Search for a target volume per atom among crystals of three elements

To identify which of 9 crystals of three elements has a volume per atom of 21.44 Å³ within 0.60 Å³, we compute the volume per atom of individual candidates sequentially with PET-OMat-S+D3(BJ) in UPET 0.3.1.

The candidates and their known mean atomic mass are listed as follows.

| candidate | structure | mean atomic mass (u) |
|---|---|---|
| ScAl3N4 | Amm2 | 22.74 |
| TaNbBi2 | C2 | 172.95 |
| TaNbSb2 | Cc | 129.34 |
| Al5InP6 | C222 | 36.30 |
| LiZnN | half-Heusler | 28.78 |
| YScN2 | C2 | 40.47 |
| CsMgF3 | cubic perovskite | 42.84 |
| Bi2Se2S | P2/m | 121.59 |
| Cd2AsI | P3m1 | 106.66 |

As earlier results for crystals of three elements show, candidates whose mean atomic mass is higher usually have a volume per atom that is larger as well. The search is steered by this trend.

The first candidate is LiZnN, with a calculated volume per atom of 9.52 Å³.

This result is too low, so a crystal with a higher mean atomic mass is chosen next: Cd2AsI, with a mean atomic mass of 106.66 u. It gives 33.24 Å³.

The value lies above the target. The next candidate, Al5InP6, has a lower mean atomic mass of 36.30 u and gives 21.02 Å³.

Accordingly, this is the crystal in question, and the search ends here.